**A crystal with the wanted formation energy among crystals that contain indium**

To find a formation energy of -0.294 eV/atom within 0.030 eV/atom among 11 crystals that contain indium, we calculated the candidates one at a time with PET-OMAD-S in UPET.

The table below gives the known mean atomic mass of each candidate.

```
candidate    structure  mean atomic mass (u)
Ga2InN3          I-4m2                 49.38
In6SbAs5            Cm                 98.77
SrMg2InSn         I4mm                 73.95
In3AsP2           P4mm                 80.22
Sc2AlInN4         R-3m                 35.97
Ga3InSb4         P-43m                101.38
InAlN2          Pmn2_1                 42.45
CaIn2Sn         P4/mmm                 97.11
Al2GaInN4          I-4                 36.82
Sc2GaIn3N6        P4mm                 49.01
Al3InHg2Se8         C2                 87.77
```

For crystals that contain indium, earlier results point to a rule: a higher mean atomic mass usually means a higher formation energy. That guides the choice of candidates.

1. Starting with CaIn2Sn, we get -0.416 eV/atom.
2. The result is below the target, so the next candidate should have a higher mean atomic mass. Ga3InSb4, with 101.38 u, comes out at -0.101 eV/atom.
3. A straight line through the last two results puts the target at a mean atomic mass of about 98.76 u. Of the crystals left, In6SbAs5 comes nearest (98.77 u) and gives -0.170 eV/atom.

We stopped here without finding a suitable crystal. Judging by the data collected and the rule that guided the choices, a mean atomic mass from 97.11 u to 98.77 u is what's needed. None of the candidates not yet computed sits in that window. The best we got was -0.416 eV/atom, for CaIn2Sn.